Screening crystals that contain tin by band gap

Goal: find which of 8 crystals that contain tin has a band gap of 4.691 eV, within 0.200 eV. We calculate the band gap one candidate at a time with GLLB-SC in GPAW 26.7.0. Structures come from an earlier relaxation with PBEsol. The candidates with their known mean atomic mass:

\begin{tabular}{lr}
\hline
candidate & mean atomic mass (u) \\
\hline
Si9Sn (Imm2) & 37.1 \\
Si3GeSn2 (Imm2) & 65.7 \\
SnPb4Te2S3 (C2/m) & 129.9 \\
GeSnSeS3 (P1) & 61.1 \\
CdSnS2 (P3m1) & 73.8 \\
TiSnO4 (I-4m2) & 38.4 \\
Ba2TiSnO6 (Pmm2) & 53.7 \\
Si5SnN8 (R-3m) & 26.5 \\
\hline
\end{tabular}

In earlier results for crystals that contain tin, those with a higher mean atomic mass mostly showed a smaller band gap. So we lean on the mean atomic mass when choosing.

Run 1 is CdSnS2, and the band gap comes out as 1.694 eV.

That falls short. Trying a lower mean atomic mass with Si5SnN8 (26.5 u) gives 4.807 eV.

That matches 4.691 eV within the tolerance, so this is our crystal.